Using PET-OMAD-S in UPET, I searched for the biaxial strain in the (001) plane at which the volume per atom of MgZnAl4O8 (F-43m) equals 9.692 Å³, within a tolerance of 0.010 Å³. The calculations can only be carried out at 0, +1.2, +2.4 and +3.6 %, so the answer is limited to these settings.

A first run at 0 % gave a value of 9.505 Å³. It is known that stretching a crystal usually gives it more volume. As the value was too low, the next run used +2.4 %, and the result was 9.692 Å³. At +2.4 % the value of 9.692 Å³ meets the target of 9.692 Å³, and the search was complete after two runs.